# A search over crystals of three elements for a given effective hole mass

Among 8 crystals of three elements, I looked for one with an effective hole mass of 1.90 mₑ to within 0.06 mₑ. The calculations were done with PBEsol in VASP, one candidate at a time.

For reference, these are the band gaps of the candidates, known from earlier calculations:

```
candidate  structure  band gap (eV)
Rb2HgO2       I4/mmm            2.1
Ta3B3N8          P-6            1.2
Mg6ZnO7       I4/mmm            2.8
In4SeS3           Pm            0.7
CsInS2         I-42d            1.9
Ge3SnF8           C2            3.6
SrZn2P2        P-3m1            0.7
Zn3SnO4         Imm2            1.5
```

The choice was guided by earlier results for crystals of three elements, where those with a larger band gap mostly had a larger effective hole mass. Starting with SrZn2P2, the result was 0.21 mₑ. Too low, so the search moved to a larger band gap. The next candidate, Ge3SnF8 with 3.6 eV, gave 1.92 mₑ. Since that is close enough to 1.90 mₑ, this crystal is the one the search was meant to find, and the search ends after two runs.